For Zr3HfO8 (P-4m2), a volume per atom of 10.981 Å³ is targeted, with a tolerance of 0.009 Å³. The strain along [110] under uniaxial stress is varied, and each setting is calculated with PBEsol in Quantum ESPRESSO. Runs could be carried out at -3, -2, -1 and 0 % and at no other setting.

Starting at 0 %, the calculation returns 11.040 Å³.

It is known that stretching a crystal usually gives it more volume. With the current value too high, this fixes the side on which the next setting lies. The run at −2 % gave 10.918 Å³.

The last two runs suggest, by a linear estimate, a setting of about −1.0 %. The closest available one is −1 %. It gives 10.976 Å³.

This result lies within the tolerance, so the search ends here.